Finding the biaxial strain in its plane at which TiCdNiTe4 (single layer) reaches a target film height

Calculations with PBE in GPAW 26.7.0 are used to locate the biaxial strain in its plane at which TiCdNiTe4 (single layer) has a film height of 10.50 Å, within 0.01 Å. Calculations are available only at 0, +0.5, +1 and +1.5 %.

The first run, at 0 %, gives 10.69 Å. A value that is too high at the extreme setting of the range leaves only one direction open. The search continued with +0.5 % and obtained 10.63 Å. A linear estimate from the last two runs places the target near +1.58 %. The closest setting that can be used is +1.5 %, and it yields 10.50 Å. This lies within the tolerance, and the search ends after three runs.